Target: a volume per atom of 11.372 Å³ ± 0.200 Å³ for CO2 (R-3c). The setting varied is pressure, and each run is a PET-OMAD-S+D3(BJ) calculation in UPET 0.3.1. The available settings are limited to 0, 1, 2, 3 and 4 GPa.

Run 1 is at 0 GPa and gives 14.814 Å³. The current value is too high, and pressure lowers the volume per atom. The search therefore continued with 1 GPa, which produced 13.148 Å³. The last two runs, joined by a straight line, point to about 2.1 GPa. Taking the nearest available setting, 2 GPa, gives 12.303 Å³. A straight line through the last two runs reaches the target at about 3.1 GPa. The nearest available setting is 3 GPa, which gives 11.737 Å³. From a linear estimate the target should lie at roughly 3.6 GPa. The run is made at 4 GPa, the closest available setting, and returns 11.310 Å³. The value is accepted, being within the tolerance, and the search ends.

Below is a complete list of the runs described in this section, in chronological order.

```
pressure (GPa)  volume per atom (Å³)
0                             14.814
1                             13.148
2                             12.303
3                             11.737
4                             11.310
```